**Setting the mean nearest-neighbour distance of SrSnS3 (R3m) by pressure**

Calculations with PBE in Quantum ESPRESSO determine at which pressure the mean nearest-neighbour distance of SrSnS3 (R3m) reaches 2.7438 Å, to within 0.0020 Å. No setting other than 0, 1, 2 and 3 GPa can be run.

Starting at 0 GPa, the value is 2.7662 Å. So far the result is too high. Because pressure usually brings the atoms closer together, the search moves to 1 GPa. The result there is 2.7552 Å. Drawing a straight line through the last two points puts the target near 2.0 GPa. At 2 GPa, the nearest available setting, the value is 2.7444 Å. The value falls within the tolerance, and no further runs are needed.